Finding the biaxial strain in the (100) plane that gives ZrSi2GeO8 (P2/m) a chosen effective electron mass

The biaxial strain in the (100) plane is adjusted until the effective electron mass of ZrSi2GeO8 (P2/m) lies within 0.01 mₑ of 0.72 mₑ. Each run uses LDA as implemented in SIESTA. The crystal structures had been relaxed with PBE before these calculations. The available runs cover the settings -2, -1, 0, +1 and +2 %. No other setting can be run.

The initial setting is +1 %. It gives 0.64 mₑ.

The result lies below the target. To find the direction, a second run follows at 0 %, giving 0.67 mₑ.

Following a straight line through the two latest results, the target should lie near -1.7 %. The run is made at -2 % and yields 0.72 mₑ.

The result meets the target of 0.72 mₑ within the tolerance. No further run is needed, and the search ends after three runs.

The runs described above are summarised below in chronological order.

| strain (%) | electron mass (mₑ) |
|---|---|
| 1 | 0.64 |
| 0 | 0.67 |
| -2 | 0.72 |